Calculations with Stillinger-Weber in LAMMPS determine at which biaxial strain in the (0001) plane the strain normal to the plane of CdZnS2 (P3m1) reaches -1.48 % within 0.10 %. Calculations are available only at -2, -1, +1 and +2 %.

At -1 %, the first run yields 0.73 %. The current value is too high, and a crystal that is stretched in a plane usually gets thinner across it. Accordingly, +1 % is tried next and yields -0.73 %. A straight line through the last two runs reaches the target at about +2.0 %. The nearest available setting, +2 %, gives -1.49 %. This is within tolerance of the target, and the search ends.